For GaCuSeS (Cc) I look for the pressure at which the lattice parameter b comes to 7.6125 Å, within 0.0100 Å, using PBEsol calculations in VASP 6.6.1. For this question I work with the settings 0, 2, 4 and 8 GPa only, because those are the ones at which a run can be done.

My first calculation is at 0 GPa. It gives 7.6773 Å. The current result is too high. I use the fact that pressure usually shortens the lattice parameters, so 2 GPa is the natural next step. It gives 7.6160 Å. This is close enough to the target of 7.6125 Å, and the search ends after two runs.